The lattice parameter a of ZrGeO3 (I4/m) was to be brought to 12.6631 Å, within 0.0200 Å, by choosing the pressure. Each run used rev-vdW-DF2 in VASP. Runs were possible only at 0, 0.5, 1 and 1.5 GPa.

A first calculation at 0 GPa returned 12.7932 Å.
The value so far was too high. Since pressure usually shortens the lattice parameters, the next run used 1 GPa, which gave 12.5532 Å.
A straight line through the two latest runs gave about 0.54 GPa for the target, so the next run was at 0.5 GPa, the closest available. It gave 12.6603 Å.
The tolerance was met at this point, and the search for 12.6631 Å was complete.